Target: an effective hole mass of 0.21 mₑ within 0.03 mₑ. Candidates: 9 crystals of space group F-43m. Calculations: PBE, CP2K 2026.2, one at a time. Structures: relaxed with PBEsol before these calculations.

Band gap of the candidates, from earlier calculations:

\begin{tabular}{lr}
\hline
candidate & band gap (eV) \\
\hline
Li5AsO & 0.4 \\
MgAl4CdO8 & 3.6 \\
KLaNbBiO6 & 1.4 \\
BaHfTiSnO6 & 2.3 \\
Zr6SnPbO8F12 & 2.4 \\
Mg4SiPbO8 & 2.0 \\
HfTiSnPbO6 & 2.1 \\
Al2SbAs & 0.5 \\
Li5SbO & 0.8 \\
\hline
\end{tabular}

In earlier results for crystals of space group F-43m, the effective hole mass is mostly larger where the band gap is larger. This is used to select among the candidates.

First, BaHfTiSnO6. Result: 0.82 mₑ. Too high, so a crystal with a smaller band gap is next: KLaNbBiO6, with band gap 1.4 eV. It gives 0.33 mₑ. Too high. Next candidate, smaller in band gap: Li5SbO (0.8 eV), with 0.26 mₑ. The linear estimate for the band gap is about 0.4 eV, and of the remaining candidates Li5AsO comes nearest, with 0.4 eV. It gives 0.20 mₑ. This meets the target of 0.21 mₑ, so the search ends with this crystal.